Among 12 crystals that contain arsenic, we search for one with a band gap of 0.70 eV within 0.06 eV. Candidates are computed one by one using PW91 in SIESTA. The structures used here come from relaxations with PBE.

Below, the candidates are listed with their known mean atomic mass.

| candidate | structure | mean atomic mass (u) |
|---|---|---|
| La2AlCo2As | P4mm | 82.93 |
| AlGa2As3 | Imm2 | 65.20 |
| Li2NbAsO6 | R3 | 27.77 |
| Al3GaInAs5 | R3m | 64.01 |
| GaAlAs2 | P3m1 | 61.64 |
| BaCoCuAs2 | I-4m2 | 81.93 |
| Al6Sb3As2P | Cm | 59.00 |
| Ga4As3P | R3m | 66.83 |
| CsCrAsPTe7 | P1 | 107.64 |
| AlGa2As3 | Cm | 65.20 |
| Al2AsP | R3m | 39.96 |
| TaMoAs3 | C2/m | 100.33 |

Among crystals that contain arsenic, a higher mean atomic mass has mostly gone with a smaller band gap in earlier results. The choice of candidates follows this trend.

The calculation for Al3GaInAs5 comes first and returns 0.40 eV.

Since the value is too low, GaAlAs2 is tried next, having a lower mean atomic mass of 61.64 u. It yields 0.74 eV.

This identifies the crystal sought, which concludes the search.